Adjusting the pressure to obtain a given density in AgCl (rock salt)

At which pressure does the density of AgCl (rock salt) come to 6.03 g/cm³, within 0.03 g/cm³? I answered this with calculations using PBE+D3(BJ) in SIESTA 5.4.2. Only 0, 2, 4 and 6 GPa can be used as settings.

The first run, at 0 GPa, gives 5.63 g/cm³. The value so far is too low. Since pressure raises the density, I moved to 2 GPa, which gave 5.85 g/cm³.

A linear estimate from the last two points gives about 3.6 GPa, so I chose the nearest available setting, 4 GPa. This yields 6.03 g/cm³. That is close enough to the target of 6.03 g/cm³, and no further runs were needed.